### Al2GaInSe6 (Cm): volume per atom controlled by biaxial strain in the (001) plane

The volume per atom of Al2GaInSe6 (Cm) is to be brought to 27.738 Å³, within 0.080 Å³, by varying the biaxial strain in the (001) plane. Each run is a PET-MAD-S 1.6+D3(BJ) calculation in UPET. The accessible settings are limited to -1.2, 0, +1.2 and +2.4 %.

A first run at −1.2 % yields 26.679 Å³.

So far the value is too low, and stretching a crystal usually gives it more volume. Hence the next run uses 0 %. Result: 27.208 Å³.

The last two runs give a linear estimate of about +1.2 %. At +1.2 %, the nearest available setting, the result is 27.725 Å³.

The result is close enough to 27.738 Å³, and the search is complete after three runs.